### A search of point defects in crystals that contain iodine for a specified maximum gap near the Fermi level

Using PBEsol in Quantum ESPRESSO, the maximum gap near the Fermi level is calculated for one candidate after another, in order to find which of 14 point defects in crystals that contain iodine reaches 0.809 eV within 0.090 eV.

For each candidate, the distance to the site's neighbours has already been calculated. The values are as follows.

\begin{tabular}{lrrr}
\hline
candidate & crystal structure & defect & mean distance to neighbours (Å) \\
\hline
Na3LiI4 & P-43m & Cd-doped, cell of 32 atoms & 3.100 \\
BaI2 & P-62m & 16.7\% Te & 3.911 \\
Cs2IF & P4/mbm & S-doped, cell of 32 atoms & 3.978 \\
K2PtI6 & P4/mnc & Br-doped, cell of 36 atoms & 2.523 \\
CuI & zinc blende & Se-doped, cell of 32 atoms & 2.312 \\
LiIO3 & P6\_3 & W-doped, cell of 30 atoms & 1.806 \\
Cs4IClF2 & P4/m & Se-doped, cell of 32 atoms & 3.665 \\
Cs2Mg2I3Br3 & Pm & 16.7\% Te & 2.872 \\
RbIO3 & R3m & 25\% Ba & 3.064 \\
CsI3 & Pnma & S-doped, cell of 32 atoms & 2.634 \\
IClO & R-3 & N-doped, cell of 36 atoms & 1.961 \\
RbPb2I5 & I4/mcm & 10\% Se & 3.075 \\
KI & CsCl type & Br-doped, cell of 32 atoms & 3.582 \\
ZnCdAsI & R3m & Al-doped, cell of 28 atoms & 2.379 \\
\hline
\end{tabular}

Among point defects in crystals that contain iodine, a larger distance to the site's neighbours has in earlier results mostly gone with a larger maximum gap near the Fermi level, and the search is guided accordingly. The first crystal calculated is Se-doped CuI, with a result of 1.167 eV. Since the value is too high, a candidate with a smaller distance to the site's neighbours is chosen, namely N-doped IClO (1.961 Å). The calculation gives 0.877 eV. The result matches the target of 0.809 eV within the tolerance, so this crystal is the one looked for, found after two runs.